### A target Young's modulus among crystals that contain indium

The aim is to find, among 10 crystals that contain indium, one with a Young's modulus of 94.18 GPa, within 6.00 GPa. Candidates are calculated one after another with PET-MAD-S 1.6 in UPET. Previous calculations provide the formation energy for all candidates:

| candidate | formation energy (eV/atom) |
|---|---|
| Al5InAs6 (Pm) | -0.567 |
| YGa6InN8 (P-42m) | -0.637 |
| Sc2Al2InN5 (R-3m) | -1.389 |
| AlIn3SbP3 (Aem2) | -0.368 |
| In6Sb5As (Cm) | -0.252 |
| AlIn4Sb3P2 (R3m) | -0.248 |
| AlGa2InS6 (R3) | -0.811 |
| Al2Ga3InAs4P2 (Pm) | -0.506 |
| Ga2InAs3 (P3m1) | -0.397 |
| AlInS3 (R32) | -0.972 |

Among crystals that contain indium, a higher formation energy mostly goes with a lower Young's modulus, according to earlier results. The search uses this as a guide.

In6Sb5As is calculated first. The result is 54.79 GPa. That is too low, so the next candidate has a lower formation energy: Ga2InAs3, with -0.397 eV/atom. It gives 85.30 GPa. The last two results, on a straight line, point to a formation energy of about -0.439 eV/atom. Among those left, Al2Ga3InAs4P2 is closest with -0.506 eV/atom. Its result is 99.37 GPa. This crystal meets the target, which ends the search after three runs.